# Finding the strain along [1-100] under uniaxial stress for a target minimum direct gap in InBO3 (R-3c)

The workflow varies the strain along [1-100] under uniaxial stress for InBO3 (R-3c). It stops when the calculated minimum direct gap is within 0.008 eV of 3.354 eV. All runs use LDA in CP2K. Calculations are restricted to the settings -2, -1, 0, +1 and +2 %.

The search starts at -2 %. The result is 3.399 eV. With -1 %, the second run gives 3.380 eV. It is chosen because the first run, made at the end of the range, gave a value that is too high. Only one side of the range was left to search. The linear estimate through the two latest points is +0.4 %. Rounded to an available setting, this is 0 %. The calculation there gives 3.351 eV. The target of 3.354 eV is reached within the tolerance. The search stops after three runs.

The following table summarizes every run. Rows follow the order in which the runs were made.

```
strain (%)	minimum direct gap (eV)
-2	3.399
-1	3.380
0	3.351
```